Calculations with PBEsol in VASP are used to search 9 crystals of space group P4/mmm for one whose linear thermal expansion coefficient at 300 K comes to 4.97 ×10⁻⁶/K, allowing a deviation of 0.30 ×10⁻⁶/K, with one candidate calculated at a time. Previous calculations supply the shear modulus of all candidates considered here, which are listed in the following table.

<table>
<tr><th>candidate</th><th>shear modulus (GPa)</th></tr>
<tr><td>Cs2HF</td><td>9</td></tr>
<tr><td>VPt</td><td>158</td></tr>
<tr><td>NbCo2Ir</td><td>160</td></tr>
<tr><td>NbRhIr2</td><td>203</td></tr>
<tr><td>TaRh2Ir</td><td>187</td></tr>
<tr><td>PtIr</td><td>141</td></tr>
<tr><td>AgAu</td><td>35</td></tr>
<tr><td>TiTa3C4</td><td>225</td></tr>
<tr><td>Ti2CN</td><td>210</td></tr>
</table>

The choice of candidates is guided by earlier results for crystals of space group P4/mmm, in which the linear thermal expansion coefficient at 300 K is mostly smaller where the shear modulus is higher.

The search opens with NbRhIr2, for which the linear thermal expansion coefficient at 300 K comes to 6.35 ×10⁻⁶/K.

The result is too high, so a candidate with a higher shear modulus is needed, and Ti2CN, at 210 GPa, gives 6.21 ×10⁻⁶/K.

Because the value exceeds the target, TiTa3C4 is tried next, since its shear modulus of 225 GPa is higher. It returns 5.15 ×10⁻⁶/K.

This crystal is therefore the one that was sought, and the search ends here.